Question: which of 12 sheets that contain sulfur reaches an electron affinity of 3.64 eV, within 0.07 eV? Candidates are taken one by one and calculated with LDA in GPAW 26.7.0. All structures used here come from an earlier relaxation with PBE+D3(BJ). The band gap of each candidate is known from earlier calculations:

| candidate | form | band gap (eV) |
|---|---|---|
| WS2 | 5 layers | 0.9 |
| SnS2 | parallel, S over S | 1.3 |
| Hf3TiS8 | 2 layers | 0.5 |
| ZrHf2TiS8 | 2 layers | 0.4 |
| WMoS4 | 3 layers | 0.9 |
| SiS2 | 3 layers | 2.9 |
| Sb2SeSI2 | single layer | 1.6 |
| Li3AlGa2S6 | 2 layers | 2.1 |
| W3MoS8 | single layer | 1.8 |
| ZrHf2Se3S3 | 3 layers | 0.4 |
| Bi2S3 | parallel, S over Bi | 0.7 |
| PtSnS4 | 3 layers | 1.0 |

For sheets that contain sulfur, earlier results suggest that band gap and electron affinity move in opposite directions: a larger band gap usually means a smaller electron affinity. This is how the candidates are chosen. For Hf3TiS8, the first candidate, the result is 5.83 eV. That is above the target, so the next candidate has a larger band gap: SiS2, at 2.9 eV. It gives 3.69 eV. So this crystal meets the target 3.64 eV, and no further candidates need to be checked.